### Tuning the density of states near the Fermi level of Ta4WC5 (Immm) by share of Ta replaced by Hf

To find the share of Ta replaced by Hf at which Ta4WC5 (Immm) had a density of states near the Fermi level of 0.295 states/eV per atom, within 0.001 states/eV per atom, a series of PBEsol calculations was run in VASP. Runs could be performed only at 0, 25, 50, 75 and 100 %.

At 25 %, the first run gave 0.325 states/eV per atom. The value lay above the target, but one run did not indicate the direction of change. A second run at 50 % gave 0.295 states/eV per atom. This met the target within the tolerance, which concluded the search.